The question addressed here is which of 13 crystals of three elements has a Young's modulus of 124 GPa, within 20 GPa. The Young's modulus is calculated with PBEsol in VASP, one candidate at a time. The following table lists the volume per atom of the candidates, taken from earlier calculations.

| candidate | volume per atom (Å³) |
|---|---|
| CaMg3S4 (Pm-3m) | 18.8 |
| TiAl6Ni (C2/m) | 14.8 |
| K2CaH4 (I4/mmm) | 19.1 |
| CaZnO2 (P-6m2) | 13.8 |
| TaIrSn (half-Heusler) | 19.5 |
| Mg2TeS (R3m) | 27.5 |
| GdY2N3 (P-3m1) | 14.5 |
| Co2NiAg (P4/mmm) | 12.0 |
| CaMgTe2 (P3m1) | 38.1 |
| Cu4I3Br (P-43m) | 25.2 |
| TaVB4 (Pmma) | 8.4 |
| AuAsS (Pnma) | 22.3 |
| HfTaN2 (P-3m1) | 11.2 |

In earlier results for crystals of three elements, the volume per atom and the Young's modulus mostly move in opposite directions: a larger volume per atom goes with a lower Young's modulus. This is used to select candidates.

The first candidate is HfTaN2, whose Young's modulus comes out as 510 GPa. The result lies above the target. Moving to a larger volume per atom, the next candidate is Mg2TeS, at 27.5 Å³, and it gives 39 GPa. A straight line through the last two results puts the target at a volume per atom of about 24.6 Å³. Of those left, Cu4I3Br comes nearest (25.2 Å³), and it gives 41 GPa. This is too low, so a crystal with a smaller volume per atom is taken next: AuAsS, whose volume per atom is 22.3 Å³. It gives 31 GPa. Against the rule of thumb, AuAsS lies further from the target than the previous candidate. The volume per atom alone therefore does not determine the result, and the search proceeds. As the value falls short of the target, the next candidate is chosen with a smaller volume per atom. This is CaMg3S4 (18.8 Å³), which yields 121 GPa. CaMg3S4 meets the target with 121 GPa, after five runs.